We ask at which strain along [0001] under uniaxial stress the volume per atom of AlAgO2 (P6_3/mmc) reaches 11.459 Å³, within 0.010 Å³, and answer this with calculations using MS-PBEl in VASP. Only the settings 0, +1, +2 and +3 % enter the calculations, so the answer must come from among them.

Starting at 0 %, we find 11.213 Å³. The search now has a value that is too low. Because stretching a crystal usually gives it more volume, it turns to +2 %, and this run produces 11.370 Å³.

The two most recent runs define a straight line that meets the target at about +3.1 %. The run at +3 %, the nearest available setting, gives 11.453 Å³. This is within the tolerance of the target value, so the search ends.